**Finding the right share of Si replaced by Al for a chosen lattice parameter b in NiRuSi2 (Pmn2_1)**

At which share of Si replaced by Al does the lattice parameter b of NiRuSi2 (Pmn2_1) reach 5.501 Å, to within 0.007 Å? Calculations with PBE in GPAW 26.7.0 can answer that. The search is confined to 0, 6.25, 12.5 and 25 %, as these are the only settings at which runs can be made.

At 25 %, the starting point, the result is 5.607 Å. With the first run at a limit of the range and its value too high, the remaining candidates all lie on one side. Trying 12.5 % next gives 5.537 Å.

A straight line through the last two runs reaches the target at about 6.1 %. The nearest available setting is 6.25 %, which gives 5.504 Å. That meets the target within the tolerance, so no further runs are needed.